# Finding the strain along [11-20] under uniaxial stress at which GaIn3Sb2As2 (R3m) reaches a wanted uniaxial stress

For GaIn3Sb2As2 (R3m), we ask which strain along [11-20] under uniaxial stress gives a uniaxial stress of 0.257 GPa, with a tolerance of 0.060 GPa, and answer it with vdW-DF-cx runs in SIESTA 5.4.2. Runs can be performed at -1, -0.5, +0.5 and +1 %, but not at any intermediate setting.

At +1 %, the first result is 0.595 GPa.

Given that more stretching needs more tensile stress, we step from a result that is too high to +0.5 %. There we find 0.279 GPa.

That result meets the target of 0.257 GPa within the tolerance, and we stop after two runs.